Setting the lattice parameter c of SrZrAl2O6 (P4/mmm) through the pressure

The question is at which pressure the lattice parameter c of SrZrAl2O6 (P4/mmm) reaches 7.31 Å, within 0.01 Å. I answer it with r2SCAN calculations in the unnamed code. I can run the calculations at 0, 2, 4 and 6 GPa and at no other settings.

The first result, at 0 GPa, is 7.38 Å. So far the value comes out too high. I choose 2 GPa next because pressure usually shortens the lattice parameters, and it gives 7.35 Å. A straight line through the last two results points to about 4.7 GPa. I run 4 GPa, the closest setting available, and it gives 7.33 Å. Drawing a straight line through the last two results, I expect the target near 6.0 GPa. I run the nearest available setting, 6 GPa, and get 7.31 Å. This meets the target 7.31 Å within the tolerance, so no further runs are needed.